Calculations with PBE0@PBE in GPAW are made one candidate at a time to find which of 10 crystals of space group Pm has a band gap of 3.69 eV, within 0.20 eV. All structures were relaxed with r2SCAN before these calculations.

For every candidate, the mean atomic mass is known in advance, as listed here.

| candidate | mean atomic mass (u) |
|---|---|
| MgZnCd2Te4 | 103.11 |
| Cd4Te2SeS | 101.98 |
| CsKGe2Br6 | 79.67 |
| Cs2GeSnCl6 | 66.99 |
| ZrWO5 | 50.72 |
| Zn3Cd3Te4SeS | 96.23 |
| Si3Ge3N8 | 29.59 |
| ZrSiGe2O8 | 32.71 |
| BaCaZrHfO6 | 54.31 |
| AlGa2BN4 | 29.16 |

Earlier results for crystals of space group Pm show that a higher mean atomic mass mostly comes with a smaller band gap. This trend guides the choice of candidates.

1. First, BaCaZrHfO6 is calculated. Its band gap is 6.09 eV.
2. The value lies above the target, so Cd4Te2SeS, whose mean atomic mass is higher at 101.98 u, is calculated next. It gives 1.52 eV.
3. Linear estimation from the last two results places the target near a mean atomic mass of 79.34 u. The closest remaining candidate is CsKGe2Br6, at 79.67 u, which gives 4.70 eV.
4. With the result too high, the search turns to a higher mean atomic mass. Zn3Cd3Te4SeS, with 96.23 u, gives 1.78 eV.

Outcome of the screening: no match. Expected range of mean atomic mass, from the results and the search rule: 79.67 u to 96.23 u. Untried candidates in that range: none. Closest computed value: 4.70 eV, for CsKGe2Br6.